The target is a mean nearest-neighbour distance of 2.4970 Å, within 0.0200 Å, among 8 crystals of three elements. Each candidate is calculated separately with LDA in SIESTA. The candidates and their known mean atomic mass are as follows:

```
candidate  structure  mean atomic mass (u)
CdCu2O4          R3m                    43
TaVS5             Pm                    56
GaIn3S4           Cm                    68
SrAu2Si2      I4/mmm                   108
Fe2NiIr         P2/m                    91
Sr2CrO4       I4/mmm                    42
In2Cd3O6         R3m                    60
W2TeS3          C2/m                    99
```

For crystals of three elements, earlier results link a higher mean atomic mass to a larger mean nearest-neighbour distance in most cases, which guides the choice of candidate. First comes TaVS5, which gives 2.2736 Å. That is too low, so a crystal with a higher mean atomic mass comes next: Fe2NiIr, with 91 u. It gives 2.4971 Å. Being close enough to 2.4970 Å, this crystal ends the search.